We want to find the biaxial strain in the (111) plane at which SrTiO3 (cubic perovskite) has a minimum direct gap of 2.025 eV, to within 0.010 eV. The calculations use PBE in CP2K 2026.2. Calculations can be done at -4.5, -3, -1.5 and 0 % and at no other settings.

Our first calculation is at -4.5 %, and it gives 1.910 eV.

We started at the edge of the range and landed too low. From here the search can only go one way, so we try -3 %. This gives 2.023 eV. This lands close enough to 2.025 eV, and we stop.